SiGe (zinc blende): setting the mean nearest-neighbour distance by way of the biaxial strain in the (001) plane

Here the task is to find which biaxial strain in the (001) plane gives SiGe (zinc blende) a mean nearest-neighbour distance of 2.4245 Å, within 0.0008 Å, and MACE-MPA-0 calculations in MACE do the work. Keep in mind, though, that runs are possible at -1, -0.5, 0, +0.5 and +1 % and nowhere in between.

The first run is at -0.5 %, and it comes out at 2.4115 Å. What we have so far is too low. Physics helps here: stretching a crystal usually moves its atoms apart. Following that, the next setting is +0.5 %, and it gives 2.4199 Å.

Following a straight line through the last two results lands us near +1.05 %. Running at the closest setting, +1 %, we get 2.4242 Å. That is within the tolerance of the target, so the search stops here.